For Mg2Zn3O5 (Cm), we want the share of Zn replaced by Cd at which its lattice parameter c equals 8.22 Å within 0.03 Å. Runs with MACE-MPA-0 in MACE settle this. Only the settings 0, 33.3, 66.7 and 100 % were available for the calculations.

Our first run is at 66.7 %, and it comes out at 8.36 Å. Since the value is too high and one run leaves the direction open, we add a run at 100 %, giving 8.55 Å.

The straight line through the last two points meets the target at roughly 42 %. At 33.3 %, the closest available setting, the result is 8.21 Å. The result is within the tolerance, so the search is complete after three runs in total.

All of the runs described above are gathered in the table that follows, in the order they were made.

| share replaced (%) | c (Å) |
|---|---|
| 66.7 | 8.36 |
| 100 | 8.55 |
| 33.3 | 8.21 |